To find the pressure that brings the lattice parameter b of YScAlN3 (Amm2) to 4.56 Å (within 0.01 Å), a series of MACE-MPA-0 calculations was run in MACE. Runs are available only at 0, 4, 8 and 12 GPa.

At 0 GPa, the starting point, the result is 4.60 Å.

At this stage the value is too high. Given that pressure usually shortens the lattice parameters, 8 GPa is the setting to try. It returns 4.53 Å.

The next setting comes from a straight line through the last two runs, which hits the target at roughly 4.6 GPa. Nearest available is 4 GPa, with 4.56 Å.

The result meets the target (4.56 Å) within tolerance. Search complete.